## Search over pressure for a chosen lattice parameter c in Sc4AlN5 (I4/mmm)

Runs with PBEsol in VASP are used to locate the pressure at which the lattice parameter c of Sc4AlN5 (I4/mmm) equals 21.828 Å, within 0.010 Å. The calculations can be done at 0, 2.5, 5, 7.5 and 10 GPa and at no other settings.

Run 1, at 0 GPa, gives 21.910 Å.

So far the value is too high. The next run uses 2.5 GPa, chosen because pressure usually shortens the lattice parameters. It gives 21.830 Å.

That meets the target 21.828 Å within tolerance. Search stopped after two runs.